Finding the biaxial strain in the (0001) plane at which TaMoSe4 (P-6m2) reaches a chosen mean nearest-neighbour distance

Problem: at which biaxial strain in the (0001) plane does the mean nearest-neighbour distance of TaMoSe4 (P-6m2) reach 2.547 Å, within 0.001 Å? We answer this with PBE+D3(BJ) calculations in VASP 6.6.1. Calculations are available only at the following settings: -2.25, -1.5, -0.75 and 0 %.

We begin at 0 % and obtain 2.562 Å. Recall that stretching a crystal usually moves its atoms apart. The value so far being too high, the next run takes −0.75 %, and the result is 2.557 Å.

The linear estimate from the last two runs is about −2.25 %. Taking the nearest setting, −2.25 %, we find 2.547 Å. Since this result is within the tolerance of the target, no further run is needed.